## Target electron affinity in films with (10-10) faces: a candidate search

For 11 films with (10-10) faces, the aim is to find one with an electron affinity of 1.2 eV (tolerance 0.1 eV). The electron affinity was obtained one candidate at a time, using PBE0@PBE in GPAW. The crystal structures had been relaxed beforehand with PBEsol, a different method from the one used here. The following table lists the previously calculated band gap of each candidate.

| candidate | crystal structure | film | band gap (eV) |
|---|---|---|---|
| Ga2InN3(10-10) | – | 8 Å, In at the surface | 1.932 |
| Ga2SbAs(10-10) | – | 8 Å, As at the surface | 1.928 |
| SiC(10-10) | P6_3mc | 5.3 Å, H-capped | 4.888 |
| NaS(10-10) | P-62m | 4.4 Å | 3.018 |
| Zn2SeS(10-10) | P6_3mc | 6.7 Å | 3.613 |
| AlP(10-10) | wurtzite | 10.0 Å | 3.228 |
| Cd4TeSe3(10-10) | – | 15 Å, Te at the surface | 1.962 |
| AlInO3(10-10) | P6_3/mmc | 11.3 Å | 3.679 |
| BeO(10-10) | wurtzite | 7.0 Å | 7.972 |
| GaSb(10-10) | – | 8 Å, Sb at the surface | 1.739 |
| SnO2(10-10) | P3_121 | 10.6 Å | 3.571 |

The choice was guided by a trend seen in earlier results for films with (10-10) faces: a larger band gap mostly comes with a smaller electron affinity. Starting with BeO(10-10), a value of 0.8 eV is found. Too low a value is obtained, so the search moves to a smaller band gap. SiC(10-10), at 4.888 eV, gives 1.2 eV. The search therefore stops here, since this is the crystal that was sought.